One by one, 9 crystals that contain cadmium are calculated with PBEsol in Quantum ESPRESSO, with the goal of finding an elastic constant C13 of 38 GPa within 1 GPa. The formation energy of every candidate is already known from earlier calculations and is collected below.

| candidate | structure | formation energy (eV/atom) |
|---|---|---|
| CdSe | wurtzite | -0.556 |
| Zn3CdSeS3 | P3m1 | -0.718 |
| Zn2CdHgSe4 | R3m | -0.490 |
| ZnCd3Te4 | P3m1 | -0.354 |
| Cd3SnSe4 | P4/mmm | -0.473 |
| CaCd2P2 | P-3m1 | -0.588 |
| AlCd2AgSe4 | I-42m | -0.563 |
| Zn2CdHgS4 | R3m | -0.579 |
| CdP2O6 | P-31m | -1.951 |

Within crystals that contain cadmium, earlier results link a higher formation energy to a lower elastic constant C13 in most cases, which offers a guide for the search. For Zn2CdHgS4, the first candidate, the calculated elastic constant C13 is 48 GPa. Being above the target, this result leads us to ZnCd3Te4, which has a higher formation energy of -0.354 eV/atom. The calculation returns 29 GPa. Fitting a straight line to the last two results places the target at a formation energy of about -0.461 eV/atom. Among those left, Cd3SnSe4 with -0.473 eV/atom comes closest, and the calculation returns 38 GPa. Since this result falls within the tolerance, this is the crystal that was sought, found after three runs.